Finding the biaxial strain in the (0001) plane that gives Ti2Ga (P6_3/mmc) the wanted density

The question for this entry: at which biaxial strain in the (0001) plane does the density of Ti2Ga (P6_3/mmc) reach 6.14 g/cm³, within 0.02 g/cm³? We answer it with PBEsol calculations in the unnamed plane-wave code. The setup allows runs at -4.5, -3, -1.5 and 0 % and at nothing in between.

We start at -1.5 % and get 6.01 g/cm³. The value so far is too low. Since stretching a crystal usually lowers its density, the next setting to try is -3 %, which gives 6.14 g/cm³. 6.14 g/cm³ at -3 % meets the target of 6.14 g/cm³, so we stop here after two runs.